The goal is a Fermi velocity of 9.91 ×10⁵ m/s for TaC (rock salt), within 0.02 ×10⁵ m/s. The setting varied is the biaxial strain in the (001) plane. Calculations use PBEsol in CP2K. Calculations are restricted to the settings -1.6, -0.8, 0, +0.8 and +1.6 %.

The starting setting is 0 %. The calculated value there is 9.83 ×10⁵ m/s.

The first value falls short of the target. To find the direction, a second run is made at −0.8 %. Its result is 9.90 ×10⁵ m/s. This meets the tolerance. The workflow ends the search.